Among 11 crystals of space group P2/m, we are looking for one whose density of states near the Fermi level is 0.30 states/eV per atom, to within 0.02 states/eV per atom. Each candidate is calculated in turn with LAK in VASP 6.6.1. All calculations start from crystal structures relaxed with r2SCAN. We already know the mean atomic mass of all candidates, as the following table shows.

```
candidate  mean atomic mass (u)
HfPdTe2S2                100.70
ZrPdTe2S2                 86.16
TiTa2W3                  160.21
Al3Ni2Ag                  51.03
TiTaMo4                  102.10
TiTa7                    164.31
HfPtP2Cl2                 84.40
TiPdTe2S2                 78.93
TiRe7                    168.92
TiNbMo4                   87.43
Al5Cd3                    59.02
```

Earlier results for crystals of space group P2/m show that those with a higher mean atomic mass mostly have a higher density of states near the Fermi level as well. We use this to guide the choice among the candidates.

First up is TiTa7. Its density of states near the Fermi level is 1.34 states/eV per atom. We are too high, which points to a crystal with a lower mean atomic mass. With 51.03 u, Al3Ni2Ag fits, and it gives 0.30 states/eV per atom. With that, this crystal meets the target of 0.30 states/eV per atom, and no further candidates need checking.